Using SevenNet 0.13.0 with SevenNet-l3i5, we calculate the maximum zone-centre phonon frequency without LO shift of one candidate at a time until one of the 9 crystals of space group Pmm2 that contain iridium comes within 6.0 cm⁻¹ of 357.7 cm⁻¹.

From earlier calculations we already know the volume per atom of every candidate. These values are collected in the following table.

| candidate | volume per atom (Å³) |
|---|---|
| CuIrW2 | 14.692 |
| IrRu11 | 13.989 |
| Al4NiPt2Ir | 13.952 |
| Al4NiRh2Ir | 13.424 |
| PtIrW2 | 15.384 |
| Al4NiCu2Ir | 13.105 |
| AgIrW2 | 15.865 |
| Al4Co2NiIr | 12.380 |
| Al4NiAg2Ir | 15.502 |

We can use what is known about crystals of space group Pmm2 that contain iridium. In earlier results, those with a larger volume per atom mostly had a lower maximum zone-centre phonon frequency without LO shift, and we choose the next candidate accordingly.

1. For PtIrW2, our first candidate, the calculation gives 181.0 cm⁻¹.
2. The result is below the target, so the next candidate should have a smaller volume per atom. We take Al4Co2NiIr, whose volume per atom is 12.380 Å³, and get 356.5 cm⁻¹.

So this crystal fits the target within the tolerance, and we stop here.